Searching crystals of space group Cm that contain phosphorus for a given minimum direct gap

Among 8 crystals of space group Cm that contain phosphorus, we look for one with a minimum direct gap within 0.05 eV of 1.04 eV. Calculations with AM05 in SIESTA are run for one candidate at a time.

We begin from earlier calculations, which give the following volume per atom for the candidates.

| candidate | volume per atom (Å³) |
|---|---|
| Ga5AsP4 | 21.020 |
| Al2In3BP6 | 21.400 |
| GaIn2AsP2 | 25.009 |
| Al3GaP4 | 20.677 |
| Ga2AsP | 21.877 |
| In5AsP4 | 26.506 |
| Al2GaAsP2 | 21.502 |
| Al5AsP4 | 21.207 |

Among crystals of space group Cm that contain phosphorus, a larger volume per atom mostly goes with a smaller minimum direct gap, according to earlier results. We use this to choose the next candidate.

1. We begin with Al5AsP4. Its minimum direct gap comes out as 1.76 eV.
2. Since the value is too high, we choose GaIn2AsP2, whose volume per atom is larger, at 25.009 Å³. Its result is 0.15 eV.
3. The value falls short of the target, which points to a crystal with a smaller volume per atom. Ga2AsP has 21.877 Å³, and its calculation gives 1.06 eV.

No further crystals need to be checked, since this one is within the tolerance of the target.